To find the biaxial strain in the (0001) plane that brings the density of AlBN2 (R3m) to 3.152 g/cm³ (within 0.010 g/cm³), a series of SevenNet-l3i5 calculations was run in SevenNet 0.13.0. Only the following settings can be checked: -2, -1, 0, +1 and +2 %.

At 0 %, the starting point, the result is 3.259 g/cm³. So far the value is too high, and stretching a crystal usually lowers its density. On that basis +2 % is next. Outcome: 3.155 g/cm³. That is within tolerance of the target, so the search stops here.